Target effective hole mass among crystals of space group P3m1

Using PBE in VASP, I calculate the effective hole mass of 9 crystals of space group P3m1 one at a time until one gives 0.33 mₑ within 0.05 mₑ. All structures come from an earlier relaxation with PBEsol.

The band gap of each candidate is known from earlier calculations and is listed below.

| candidate | band gap (eV) |
|---|---|
| Mg2HgS3 | 0.744 |
| TiSiSn2O8 | 3.034 |
| YScO3 | 3.693 |
| GeSiC2 | 2.315 |
| CdZnS2 | 1.471 |
| Zn8SeS7 | 1.680 |
| ScGaInN3 | 1.626 |
| Zn2Cd2SeS3 | 0.899 |
| TiSi2SnO8 | 3.417 |

My choice was guided by earlier results for crystals of space group P3m1. In these, a larger band gap mostly comes with a larger effective hole mass.

1. Starting with GeSiC2, I obtain an effective hole mass of 0.56 mₑ.
2. To bring the value down, I pick Zn8SeS7, with a smaller band gap (1.680 eV), and get 0.44 mₑ.
3. The last two results, joined by a straight line, suggest a band gap of about 1.098 eV. I take Zn2Cd2SeS3 (0.899 eV) as the nearest candidate left and get 0.41 mₑ.
4. The result is too high. I move to a smaller band gap and try Mg2HgS3 (0.744 eV), which gives 0.35 mₑ.

It matches the target of 0.33 mₑ, so the search ends with this crystal.